The aim is to set the biaxial strain in the (001) plane so that KLaZr2O6 (I-42m) reaches a density of 5.71 g/cm³, to within 0.01 g/cm³. Calculations with PBEsol in VASP 6.6.1 are used for this. Calculations can be run at -3.6, -2.4, -1.2 and 0 %, and at no other setting.

At 0 %, the starting point, the value is 5.54 g/cm³. The result so far is too low. Physics gives a guide here: stretching a crystal usually lowers its density. Following it, we choose -2.4 % and obtain 5.71 g/cm³. That lies within the tolerance. The search is complete after two runs.